## A target surface energy among films that contain cadmium

We screen 12 films that contain cadmium for a surface energy of 1.546 J/m², with a tolerance of 0.050 J/m². Each calculation uses HSE06 in the unnamed code and treats a single candidate.

The table gives the mean nearest-neighbour distance of the candidates, taken from earlier calculations.

```
candidate          crystal structure    film  mean nearest-neighbour distance (Å)
CdSiN2(010)                   Pna2_1  13.3 Å                                1.841
Zn4CdTeSe4(11-20)                R3m   6.1 Å                                2.465
CdHgS2(100)                   Pna2_1   3.6 Å                                2.456
InCdAgSe3(010)                    Cm  10.7 Å                                2.580
CdGeN2(010)                   Pna2_1  10.3 Å                                1.915
Mg2CdSeS2(010)                Cmc2_1   3.6 Å                                2.400
CdCN2(11-20)                    R-3m   5.3 Å                                1.467
CdSnO3(11-20)                    R3c   8.3 Å                                2.045
Zn2Cd2SeS3(11-20)                R3m   6.0 Å                                2.382
CdHg2Se2S(100)                Cmc2_1   6.4 Å                                2.569
CdSn4Se5(100)                   I4/m   9.3 Å                                2.733
CdAg2SiS4(100)                 I-42m  13.8 Å                                2.256
```

Among films that contain cadmium, those with a larger mean nearest-neighbour distance mostly have a lower surface energy, according to earlier results. The search uses this trend. The first candidate is CdSn4Se5(100). Its surface energy comes out as 0.210 J/m². Since the value is below the target, we try CdSiN2(010), with a smaller mean nearest-neighbour distance of 1.841 Å. This gives 1.829 J/m². By a linear estimate, the target corresponds to a mean nearest-neighbour distance of about 1.997 Å. CdSnO3(11-20), at 2.045 Å, is the nearest remaining choice. It yields 1.197 J/m². The last two results define a straight line. It meets the target at a mean nearest-neighbour distance of roughly 1.932 Å. We take CdGeN2(010) (1.915 Å), the nearest candidate left, and obtain 1.557 J/m². It matches 1.546 J/m² within the tolerance. The search ends after four runs.